## Determination of the number of layers that yields a target band gap in GaSe (P6_3/mmc)

This section determines the number of layers at which the band gap of GaSe (P6_3/mmc) equals 0.927 eV to within 0.050 eV, using LDA calculations in CP2K 2026.2. All values refer to crystal structures that had been relaxed with PBE+D3(BJ) in an earlier step. The set of settings at which runs are possible is limited to 1, 2, 3 and 4 layers.

At 2 layers, the first calculation yields 1.313 eV. This exceeds the target. To establish which way the value changes, a second run is made at 1 layer, with the result 1.869 eV. The last step went in the wrong direction, so the next run is made at 4 layers, on the other side. It gives 0.937 eV. With this result inside the tolerance, the search ends.

The table below lists every run from the preceding description, ordered by time of execution.

```
layers  band gap (eV)
2               1.313
1               1.869
4               0.937
```